We search 12 barium-doped crystals for one with a change in volume per atom of -1.645 %, within 0.400 %, and calculate the change in volume per atom with PBEsol in GPAW for one candidate at a time. The candidates and their distances to the site's neighbours, known from earlier calculations, appear in the table.

```
candidate   crystal structure                      defect  mean distance to neighbours (Å)
NaF                 rock salt  Ba-doped, cell of 32 atoms                            2.525
SrPd2Ge2               I4/mmm  Ba-doped, cell of 25 atoms                            3.441
Rb2SnBr6                Fm-3m  Ba-doped, cell of 36 atoms                            3.595
Sr2Sc2As2C              P-6m2  Ba-doped, cell of 28 atoms                            3.051
Cs3RbF4                 Pm-3m  Ba-doped, cell of 32 atoms                            2.612
Rb2ZnNiCl6              P-3m1  Ba-doped, cell of 30 atoms                            3.411
K4ZnP2                   R-3m  Ba-doped, cell of 28 atoms                            3.635
CaH2                     Pnma  Ba-doped, cell of 24 atoms                            2.581
CsRb3                   Fm-3m  Ba-doped, cell of 32 atoms                            4.772
RbI                 CsCl type  Ba-doped, cell of 32 atoms                            3.644
SrSi2                  P4_132  Ba-doped, cell of 48 atoms                            3.303
CsRbPtI6                F-43m  Ba-doped, cell of 36 atoms                            3.817
```

The choice follows a trend from earlier results for barium-doped crystals: where the distance to the site's neighbours is larger, the change in volume per atom is mostly smaller. Our first calculation, for Ba-doped NaF, yields a change in volume per atom of 10.678 %. The last value lies above the target, so the next candidate needs a larger distance to the site's neighbours. We choose Ba-doped CsRb3 (4.772 Å), which gives -1.916 %. This crystal is the one the search looks for, so it ends here.